The goal is a band gap of 1.96 eV, within 0.20 eV, found among 11 crystals that contain oxygen. The band gap of each candidate is calculated in turn with PBE in ABINIT 10.8.3. Relaxation of the structures was done separately, with PBEsol. For guidance, here is the known mean atomic mass of each candidate.

<table>
<tr><th>candidate</th><th>mean atomic mass (u)</th></tr>
<tr><td>SnO2 (P4_2/mnm)</td><td>50</td></tr>
<tr><td>La2SO2 (P-3m1)</td><td>68</td></tr>
<tr><td>CaRuPbBiO6 (F-43m)</td><td>65</td></tr>
<tr><td>YAl3O6 (R-3)</td><td>27</td></tr>
<tr><td>Mn2NiO3 (P-3m1)</td><td>36</td></tr>
<tr><td>ScAl2InO6 (R3)</td><td>31</td></tr>
<tr><td>SnSiO4 (Pmn2_1)</td><td>35</td></tr>
<tr><td>CaZnO2 (P3m1)</td><td>34</td></tr>
<tr><td>Ba2TaSnO6 (P4/mmm)</td><td>67</td></tr>
<tr><td>LiClO3 (Pnma)</td><td>18</td></tr>
<tr><td>TiO2 (I4_1/amd)</td><td>27</td></tr>
</table>

For crystals that contain oxygen, the mean atomic mass and the band gap have mostly moved in opposite directions in earlier results. So we pick candidates with that in mind.

The first candidate is CaRuPbBiO6. Its band gap comes out at 0.00 eV. The value falls short, so we pick Mn2NiO3, with a lower mean atomic mass of 36 u. Its result is 0.00 eV. Since the result is too low, we turn to LiClO3, which has a lower mean atomic mass (18 u). It gives 4.86 eV. That is above the target. A crystal with a higher mean atomic mass should help, so SnSiO4 (35 u) is next, giving 2.04 eV. That matches 1.96 eV within the tolerance, so this is our crystal.